The search here runs through 11 crystals that contain bismuth, looking for an effective electron mass of 0.43 mₑ within 0.01 mₑ. Each candidate is calculated in turn with PBE+D3(BJ), using the unnamed plane-wave code.

As a starting point, here is the minimum direct gap of each candidate from earlier calculations.

```
candidate          minimum direct gap (eV)
BiSbS2I2 (Pmn2_1)                      1.7
Bi4S3O3 (C2)                           1.2
BiSbS3 (P2_1/m)                        0.5
NaBiO2 (P4mm)                          1.3
TaBiC2 (P6_3mc)                        1.2
Bi2TeSeS (R3m)                         0.8
LaBiI2O2 (P4mm)                        1.9
BiSbTe2S (R3m)                         0.5
AgBiO2 (R-3m)                          2.0
LiBiO2 (P4mm)                          1.7
Bi3SbS6 (R-3m)                         0.4
```

Previous results offer a hint for crystals that contain bismuth: where the minimum direct gap is larger, the effective electron mass is mostly larger too.

Starting with NaBiO2, the calculation gives 0.31 mₑ.

Below the target, then. Next in line is LaBiI2O2, chosen for its larger minimum direct gap of 1.9 eV, and it gives 0.23 mₑ.

Against expectation, LaBiI2O2 lands further from the target. Clearly minimum direct gap alone does not decide the outcome, and the search continues. To bring the value up, a crystal with a larger minimum direct gap is chosen: AgBiO2, at 2.0 eV. It gives 0.43 mₑ.

This is the crystal the search was looking for, found after three runs.